Searching crystals of space group Cm that contain phosphorus for a crystal with a wanted minimum direct gap

We search 12 crystals of space group Cm that contain phosphorus for one with a minimum direct gap of 0.351 eV (to within 0.050 eV), calculating candidates one by one with PBEsol in Quantum ESPRESSO.

We start from the formation energy of the candidates, as found in earlier calculations.

```
candidate   formation energy (eV/atom)
Ga5As4P                          -0.33
Al5GaAs2P4                       -0.49
Cs4P3Cl3                         -1.09
Ga4InAs2P3                       -0.32
Al5GaSb2P4                       -0.35
GaB2PN2                          -0.39
Ga6SbAs2P3                       -0.29
Al3GaP4                          -0.53
GaInAsP                          -0.23
Al7As3P4                         -0.51
Al2Ga2As3P                       -0.39
Ga4As3P                          -0.32
```

Among crystals of space group Cm that contain phosphorus, a higher formation energy has mostly gone with a smaller minimum direct gap in earlier results. We use this to pick candidates.

The first result, for Ga4InAs2P3, is 0.769 eV.

To bring the value down, the search moves to a higher formation energy and takes GaInAsP (-0.23 eV/atom), which gives 0.332 eV.

This crystal is the one we were looking for, and the search ends here after two runs.